Which of 10 crystals of space group Cm has a band gap of 1.0 eV, within 0.2 eV? The band gap is calculated for one candidate at a time with HSEsol in VASP 6.6.1. Relaxation of the crystal structures had been carried out earlier, with PBEsol. The mean atomic mass of each candidate is already known and is listed below.

| candidate | mean atomic mass (u) |
|---|---|
| CsKSe3 | 81.78 |
| Sc2AlInN4 | 35.97 |
| Sc2AlGaO6 | 28.26 |
| Cd6Te5Se | 115.95 |
| NaLi7O4 | 11.30 |
| Si5Ge3 | 44.79 |
| Ga2SiGeO7 | 32.01 |
| Ge2Sb2Te5 | 114.09 |
| YSc2AlN4 | 32.73 |
| AlGa3Sb4 | 90.40 |

Earlier results for crystals of space group Cm show that those with a higher mean atomic mass mostly have a smaller band gap. This tendency guides the choice among the candidates.

We start with Sc2AlInN4, which gives 2.4 eV. With the result above the target, we continue with Si5Ge3, whose mean atomic mass is higher at 44.79 u. It gives 1.0 eV. This crystal is therefore the one that was sought, and the search ends after two runs.